Identifying a crystal among crystals of space group I-4m2 with a required density of states near the Fermi level

The aim is to find, among 8 crystals of space group I-4m2, a crystal whose density of states near the Fermi level is 0.23 states/eV per atom to within 0.02 states/eV per atom. Candidates are calculated one after another using PW91 in GPAW 26.7.0. Prior to these calculations, all structures were relaxed using PBEsol. The candidates and their mean atomic mass, which is already known, are given below.

```
candidate	mean atomic mass (u)
TaCoNiSi2	70.95
ZrCoNiSi2	53.00
TiCoNiSi2	44.33
InGeSbSe4	89.30
Ga2SbAs2P	73.67
HfCoNiSi2	70.46
Ga2GeTe4	103.21
GaGeSbSe4	82.86
```

For crystals of space group I-4m2, previous results indicate that the density of states near the Fermi level is mostly lower where the mean atomic mass is higher. The choice of candidates is guided accordingly. The first result, for GaGeSbSe4, is 0.32 states/eV per atom. Since the value exceeds the target, the next candidate has a higher mean atomic mass. This is InGeSbSe4 (89.30 u), which yields 0.23 states/eV per atom. Since the value is sufficiently close to the target of 0.23 states/eV per atom, this is the crystal that was being looked for. The search required two runs.